The question is at what pressure the mean nearest-neighbour distance of Na3Sb (P6_3/mmc) equals 2.985 Å, give or take 0.010 Å. Each run is a PET-OMAD-S calculation in UPET 0.3.1. Only a fixed set of settings can be run here: 0, 2, 4, 6 and 8 GPa.

At 0 GPa, the result is 3.106 Å.

The value so far is too high. Since pressure usually brings the atoms closer together, the next setting to try is 2 GPa. It gives 3.019 Å.

That step went the right way but not far enough, so the next run is further on, at 4 GPa. It gives 2.947 Å.

This search comes up empty. The results for 2 GPa and 4 GPa, which are next to each other, bracket 2.985 Å, but neither is within the tolerance. 2 GPa gets closest, at 3.019 Å. A straight line between them crosses the target at roughly 2.9 GPa.